The aim was to find the pressure that brings the density of AlGa2N3 (P3m1) to 5.516 g/cm³, within 0.020 g/cm³. I calculated it with PBEsol in VASP. I can only run the calculation at the following settings: 0, 4, 8, 12 and 16 GPa.

I started at 0 GPa, which gives 5.215 g/cm³. So far the value is too low. Since pressure raises the density, I moved to 8 GPa, which gives 5.418 g/cm³.

Drawing a straight line through the last two points puts the target at about 11.9 GPa. At 12 GPa, the closest available setting, the result is 5.511 g/cm³. This is within the tolerance, so I ended the search here.

The table below lists all runs described above, in the order in which I made them.

| pressure (GPa) | density (g/cm³) |
|---|---|
| 0 | 5.215 |
| 8 | 5.418 |
| 12 | 5.511 |